The pressure at which InCuO2 (R-3m) attains a chosen minimum direct gap

For InCuO2 (R-3m), we searched for the pressure that brings the minimum direct gap to 0.82 eV, allowing a deviation of 0.01 eV, using LDA as implemented in FLEUR. All structures were taken from an earlier relaxation with PBEsol. Runs are available at 0, 1.5, 3 and 6 GPa and at no other settings.

A first run at 6 GPa returns 0.90 eV. Because the first run was already at a limit of the range and came out too high, the remaining choices all fall on one side. 3 GPa was next in line and produced 0.82 eV. This is within the tolerance of the target value, so the search ends here after two runs.